I want to find the strain along [010] under uniaxial stress at which Ni3Ag2Sn2 (C2/m) has a mean nearest-neighbour distance of 2.5872 Å, within 0.0004 Å. For this, I run PET-OMat-S calculations in UPET. The protocol allows runs at -1.5, -0.75, 0, +0.75 and +1.5 % and at no other settings.

I start at 0 %. The result is 2.5823 Å. The value is too low, but I do not yet know the direction. At +1.5 %, I obtain 2.5749 Å. The linear estimate from the last two runs is about -0.99 %. The closest setting is -0.75 %. It gives 2.5860 Å. The direction was right, but the step too short. At -1.5 %, further on, the result is 2.5870 Å. This is close enough to 2.5872 Å, so no further run is needed.